For BaClF (P4/nmm), where does the volume per atom hit 22.356 Å³, to within 0.020 Å³, as we vary the biaxial strain in the (100) plane? We find out with PBEsol in VASP. Now, runs can be done at -1.5, -1, -0.5 and 0 %, but not at any other setting.

We start at 0 %, which gives 22.479 Å³.

What we have so far is too high. Physics helps here: stretching a crystal usually gives it more volume. Following that, the next setting is -1 %, and it gives 22.220 Å³.

A straight line through the last two runs reaches the target at about -0.47 %. The nearest setting we can use is -0.5 %, and it gives 22.350 Å³.

That is within the tolerance of the target, so the search stops here.

To keep track of everything, the table below collects every run described above, in the order it was made.

| strain (%) | volume per atom (Å³) |
|---|---|
| 0 | 22.479 |
| -1 | 22.220 |
| -0.5 | 22.350 |